At which share of Sc replaced by Mn does the longitudinal speed of sound of ScS (rock salt) reach 6.877 km/s, within 0.070 km/s? We answer this with calculations using r2SCAN in VASP. Runs can be done at 0, 25, 50, 75 and 100 %, and at no other setting.

We start at 0 %. The result is 7.148 km/s. The result of the first run, made at the edge of the range of settings, was above the target. This leaves settings on one side only. Of these, 50 % is run next, with the result 6.400 km/s. A straight line through the last two runs reaches the target at about 18 %. The nearest available setting is 25 %, and it gives 6.866 km/s. No further runs are needed, because this value is within the tolerance. In total, the search took three runs.